Question: which of 12 films with (11-20) faces that contain phosphorus has an ionisation energy of 3.893 eV, within 0.090 eV? The ionisation energy is calculated with PBEsol in GPAW 26.7.0, one candidate at a time.

We start from known values. Earlier calculations give the following mean nearest-neighbour distance for the candidates:

```
candidate	crystal structure	film	mean nearest-neighbour distance (Å)
Al2SbP(11-20)	R3m	8.2 Å	2.427
BaSrPI(11-20)	R3m	6.9 Å	3.041
Be3Si3AsP5(11-20)	–	11 Å, As at the surface	2.162
Al3As2P(11-20)	P3m1	5.9 Å	2.397
InP(11-20)	wurtzite	6.2 Å	2.518
MgGeAsP(11-20)	R3m	8.0 Å	2.387
AlBP2(11-20)	P3m1	7.0 Å	2.037
AlInSbP(11-20)	P3m1	6.4 Å	2.463
AlInBiP(11-20)	R3m	6.5 Å	2.493
KTiPBr(11-20)	R3m	3.8 Å	2.622
KZnP(11-20)	P6_3/mmc	8.1 Å	2.541
Cd2PCl(11-20)	R3m	8.6 Å	2.486
```

The choice rests on earlier results for films with (11-20) faces that contain phosphorus. In these, the ionisation energy mostly falls as the mean nearest-neighbour distance rises.

1. The search begins with KTiPBr(11-20), whose ionisation energy is 3.102 eV.
2. The result is below the target. So the next pick is Al3As2P(11-20), with a smaller mean nearest-neighbour distance of 2.397 Å. It gives 5.441 eV.
3. Linear estimate from the last two results: a mean nearest-neighbour distance of about 2.546 Å. The nearest remaining candidate is KZnP(11-20) (2.541 Å). Result: 3.849 eV.

That is close enough to 3.893 eV. This crystal is the answer.